## Searching among crystals of two elements for a crystal with a chosen volume per atom

Among 11 crystals of two elements, one with a volume per atom of 12.06 Å³ within 1.00 Å³ is sought. The calculations use PBE in the unnamed code, one candidate at a time. For all candidates the mean atomic mass is known in advance, as the table shows.

| candidate | structure | mean atomic mass (u) |
|---|---|---|
| Rb2Bi3 | Fmmm | 160 |
| Fe2Ni5 | Immm | 58 |
| La3In | Cu3Au type | 133 |
| Rh2O3 | R-3c | 51 |
| AlCu | WC type | 45 |
| Co5Rh | Pmm2 | 66 |
| Ta3S4 | C2/m | 96 |
| InSn3 | I4/mmm | 118 |
| VB2 | P6/mmm | 24 |
| Ta3Te4 | C2/m | 150 |
| Cu2H | C2/m | 43 |

In earlier results for crystals of two elements, mean atomic mass and volume per atom mostly rise together: a higher mean atomic mass goes with a larger volume per atom. This guides the choice. The first candidate is Rb2Bi3, with a volume per atom of 44.64 Å³. Since the result is above the target, VB2 is chosen next for its lower mean atomic mass of 24 u. Its result is 7.84 Å³. From the last two results, a straight line points to a mean atomic mass of about 40 u. Closest to that is Cu2H, with 43 u, which gives 8.86 Å³. Next, Ta3S4 is chosen, since its mean atomic mass of 96 u lies nearest to the 103 u given by a straight line through the last two results. It gives 17.51 Å³. Joining the last two results by a straight line gives a mean atomic mass of about 63 u. Co5Rh, with 66 u, is nearest among those left and yields 11.57 Å³. The search is complete after five runs, since this crystal meets the target.